Which of the 16 crystals of two elements has a band gap of 5.67 eV, within 0.30 eV? We calculate the band gap of one candidate after another with HSEsol in VASP 6.6.1. The crystal structures had been relaxed beforehand with a different method, PBE.

The table below gives the mean atomic mass of each candidate, which is already known.

```
candidate     structure  mean atomic mass (u)
CO2            P4_12_12                 14.67
SiGe              P-3m1                 50.36
PrN           rock salt                 77.46
CdS           NiAs type                 72.23
K2Te       antifluorite                 68.60
InF3          ReO3 type                 42.95
In2S3              R-3c                 65.16
YN            rock salt                 51.46
GeO2                R32                 34.88
HfO2           I4_1/amd                 70.16
AlSb           wurtzite                 74.37
AgTe               Pnma                117.73
ZnSe           wurtzite                 72.18
YF3           ReO3 type                 36.48
Al2S3              R-3c                 30.03
Mg2Ge      antifluorite                 40.41
```

Since earlier results for crystals of two elements show that a higher mean atomic mass mostly comes with a smaller band gap, we choose the next candidate with this in mind. The search starts with ZnSe, for which the result is 2.16 eV. The value is too low. A lower mean atomic mass should help, so we take InF3, whose mean atomic mass is 42.95 u, and obtain 5.75 eV. This is the crystal we were looking for, so the search ends here after two runs.